For Au2S (Pn-3m), the pressure is varied until the calculated mean nearest-neighbour distance equals 2.2967 Å within 0.0020 Å. All runs use HSE06 in VASP. Calculations are available only at the settings 0, 1, 2 and 4 GPa.

The first run, at 1 GPa, gives 2.2863 Å.

It is established that pressure usually brings the atoms closer together. Since the value so far is too low, the search moved to 0 GPa, where the calculation gave 2.2967 Å.

Since this value is within the tolerance of the target value, no further runs are needed.